Search over pressure for a chosen mean nearest-neighbour distance of Al (fcc)

Using PET-OMat-S in UPET, I searched for the pressure at which Al (fcc) has a mean nearest-neighbour distance of 2.8179 Å, to within 0.0030 Å. The available runs cover 0, 1.5, 3, 4.5 and 6 GPa and nothing in between.

The first run, at 0 GPa, gives 2.8533 Å. At this point the value was too high, and it is known that pressure usually brings the atoms closer together. Following that, I tried 3 GPa, which gave 2.8198 Å. That is within the tolerance, so I ended the search here after two runs.